### A search over strain along [1-100] under uniaxial stress for a chosen transverse strain of Co7Pd3 (P3m1)

For Co7Pd3 (P3m1), the question was at which strain along [1-100] under uniaxial stress its transverse strain would equal -0.163 %, to within 0.030 %. Runs with MEAM in LAMMPS were made to answer it. Runs could be performed only at -1, -0.5, +0.5 and +1 %.

Starting at -1 %, the first result was 0.322 %. Because a crystal that is stretched in one direction usually shrinks across it, and the value obtained so far was too high, the appropriate next setting was -0.5 %. It gave 0.160 %. A linear estimate from the last two runs put the target at about +0.50 %, so the next run was made at the nearest available setting, +0.5 %. It gave -0.154 %. That value was close enough to -0.163 %, and no further runs were made. In total the search took three runs.